# SiSn6O8 (P6_3mc): adjusting biaxial strain in the (0001) plane to obtain a required band gap

The band gap of SiSn6O8 (P6_3mc) is to be brought to 1.522 eV, within 0.020 eV, by adjusting the biaxial strain in the (0001) plane. All runs use PBEsol in VASP. Results can be obtained at -2.4, -1.6, -0.8 and 0 %. Intermediate or additional settings are not available.

The search begins at 0 %, which gives 1.634 eV. An extreme setting was used for the first run, and the resulting value exceeded the target. The remaining settings all lie on one side of it. Of these, −1.6 % came next and gave 1.394 eV. On a linear estimate from the last two runs, about −0.75 % is required. The run at −0.8 %, closest to this, gives 1.514 eV. This meets the target within the tolerance. The search concludes after three runs.